We want to find the pressure at which the width of the top valence band of MgSe (rock salt) reaches 3.06 eV, within 0.05 eV. To answer this, we run calculations with LDA in the unnamed code. Our runs are limited to the settings -2, -1, 0, 0.9, 2.1, 4.5, 9, 15, 22.5 and 30 GPa.

The search starts at 2.1 GPa, where the result is 2.77 eV. The result falls short of the target. To find the direction, we need a second run, and at -1 GPa it gives 2.64 eV.

From a linear estimate based on the last two runs, we expect the target near 9.02 GPa. We run at 9 GPa, the closest available setting, and obtain 3.03 eV. This meets the target of 3.06 eV within the tolerance, and the search finishes after three runs.